# Search over biaxial strain in the (001) plane for a set volume per atom in SrSnO3 (Imma)

Calculations with rigid-ion Morse, run in LAMMPS, are used to find the biaxial strain in the (001) plane at which SrSnO3 (Imma) has a volume per atom of 13.131 Å³ to within 0.030 Å³. Runs can be performed only at -1.5, -0.75, 0, +0.75 and +1.5 %.

A first run at 0 % yields 13.383 Å³.

The value so far is too high. Since stretching a crystal usually gives it more volume, the next setting is -1.5 %, which gives 13.115 Å³.

This is within the tolerance, so the search ends.

An exact value of 13.131 Å³ would lie at roughly -1.410 %, interpolated between runs.